**Electron affinity of WSeS (single layer) as a function of biaxial strain in its plane**

The biaxial strain in its plane at which the electron affinity of WSeS (single layer) equals 3.38 eV, to within 0.01 eV, is found by calculations in GPAW with HSE06@PBE. Before these calculations, the structures were relaxed with PBEsol. The set of settings for which results can be obtained is limited to -1, -0.5, 0, +0.5 and +1 %.

A first calculation at 0 % returns 3.28 eV. Too low, direction unknown. Second run at +1 %: 3.39 eV. The result lies within the tolerance, and the search stops here, after two runs.